What biaxial strain in the (10-10) plane gives GaBSbP (P3m1) the density we are after

The question is simple: for which biaxial strain in the (10-10) plane does the density of GaBSbP (P3m1) come to 5.306 g/cm³, within a margin of 0.010 g/cm³? Calculations with LDA in Quantum ESPRESSO supply the answer. The choice is limited, as the calculations can be carried out only at -1.6, -0.8, 0, +0.8 and +1.6 %.

We begin at 0 %, which yields 5.231 g/cm³.

Because stretching a crystal usually lowers its density, a value that is too low points towards −0.8 %. Running that setting yields 5.300 g/cm³.

This falls within the tolerance of the target, and the search ends after two runs.